A worked example: share of Cd replaced by Zn and the maximum zone-centre vibration frequency of BaCd (CsCl type)

Here we search for one setting. What share of Cd replaced by Zn brings the maximum zone-centre vibration frequency of BaCd (CsCl type) to 90.2 cm⁻¹? We accept any result within 0.9 cm⁻¹. The runs use Quantum ESPRESSO with PBEsol. Our choice is limited to 0, 33.3, 66.7 and 100 %. Any other setting is outside what we can compute.

Our starting point is 66.7 %. There the value is 101.1 cm⁻¹. The result lies above the target. One run gives no direction, so we test 33.3 %. That gives 95.2 cm⁻¹. Fit a straight line to the last two points. The target falls at roughly 5 %. So we run at 0 %, the nearest setting. We get 89.9 cm⁻¹. This is within the tolerance, and the search ends. In total we made three runs.